The search covers 8 crystals of space group I4mm that contain bromine and stops at one whose lattice parameter a is 7.88 Å, within 0.02 Å. Calculations use PBEsol in the unnamed plane-wave code, one candidate per run.

For all candidates, the mean atomic mass is known beforehand:

```
candidate     mean atomic mass (u)
Cs2SiI5Br                      112
Ba4I2BrClF4                     83
K2SiI5Br                        91
Cs2InAgBrCl5                    75
Rb2SiI5Br                      101
Na2SiI5Br                       88
Tl2SiI5Br                      128
Cs2InAgBr5Cl                    92
```

The choice of candidate follows a trend from earlier results for crystals of space group I4mm that contain bromine: where the mean atomic mass is higher, the lattice parameter a is mostly larger as well.

The first candidate is Na2SiI5Br, with a lattice parameter a of 7.85 Å. With the value too low, K2SiI5Br follows, with a higher mean atomic mass of 91 u. It yields 7.87 Å. This crystal is the one that was looked for, and the search ends after two runs.